## SrSb2O6 (P-31m): finding the strain along [0001] under uniaxial stress that gives a chosen volume per atom

This section determines the strain along [0001] under uniaxial stress at which SrSb2O6 (P-31m) attains a volume per atom of 14.951 Å³, with a tolerance of 0.020 Å³. All runs use PET-OMat-S in UPET. Calculations can be run only at the settings -3, -2, -1 and 0 %.

We begin at 0 %. The result is 15.069 Å³. The value so far is too high. It is known that stretching a crystal usually gives it more volume. The next setting is therefore −1 %, on the side this points to. It gives 14.958 Å³. The tolerance is satisfied. The search therefore ends.